A search was made for the biaxial strain in the (001) plane at which the strain normal to the plane of FeNi5Pt2 (P4/mmm) equals -1.18 % to within 0.20 %, using EAM as implemented in LAMMPS. Only the settings -1.5, -0.75, +0.75 and +1.5 % can be examined, as the runs are restricted to these values.

At -1.5 %, the initial run yields 2.20 %.

It is known that a crystal that is stretched in a plane usually gets thinner across it. As the result so far was too high, the search continued with +0.75 %, yielding -1.11 %. This lies within the tolerance, and the search ended there.